**Search over share of S replaced by Se for the volume per atom of WMo3S8 (Imm2)**

At which share of S replaced by Se does WMo3S8 (Imm2) reach a volume per atom of 19.922 Å³, within 0.100 Å³? Runs with r2SCAN+D3(BJ) in the unnamed plane-wave code answer this. The available settings are 0, 12.5, 50, 75 and 100 %, and no others can be run.

The starting run, at 0 %, yields 17.913 Å³.

Too low on the first run, which already used an extreme setting. The search can only continue on the opposite side. 12.5 % gives 18.244 Å³.

Drawing a line through the last two results gives about 76 %. At 75 % the result is 19.856 Å³.

The target is met within tolerance after three runs. No further runs.